# Finding a crystal with the wanted elastic constant C12 among crystals that contain tin

Out of 12 crystals that contain tin, I wanted one whose elastic constant C12 came to 83.0 GPa within 5.0 GPa. I ran MACE-MPA-0 calculations in MACE 0.3.16, one candidate after another.

Earlier calculations had given the volume per atom for every candidate, listed below.

```
candidate,volume per atom (Å³)
SiSnC4 (P3m1),10.325
CaLi4HgSn2 (R-3m),20.984
In2Ni2SnSb (P-4m2),20.572
BaSrTiSnO6 (F-43m),13.380
ZrCo2Sn (Heusler),15.355
Li2Ga2CdSn (R3m),21.601
Ni2AuSn (F-43m),15.255
Be2GeSnSb4 (I-4),27.243
Cr3SnP (P-42_1m),15.386
Cs2SiSnO4 (P-3m1),16.875
CaSnO2 (R3m),17.158
Zr2AuRhSn2 (R3m),22.256
```

I relied on a trend seen in earlier results for crystals that contain tin: a larger volume per atom mostly came with a lower elastic constant C12.

First I calculated CaLi4HgSn2. Its elastic constant C12 was 12.7 GPa. The result was below the target, so the next candidate needed a smaller volume per atom. I chose BaSrTiSnO6 (13.380 Å³), which gave 89.3 GPa. The last two points, on a straight line, pointed to a volume per atom of about 14.005 Å³. Among the remaining crystals, Ni2AuSn with 15.255 Å³ was closest. It gave 151.9 GPa. The step to Ni2AuSn led away from the target, against expectation, so the volume per atom did not tell the whole story. The search continued. Since the value was too high, I went for In2Ni2SnSb, with a larger volume per atom of 20.572 Å³. It came out at 63.5 GPa. Too low, so I moved to a smaller volume per atom and tried CaSnO2, whose volume per atom is 17.158 Å³. The result was 81.0 GPa. Since that was close enough to 83.0 GPa, this crystal was the one sought.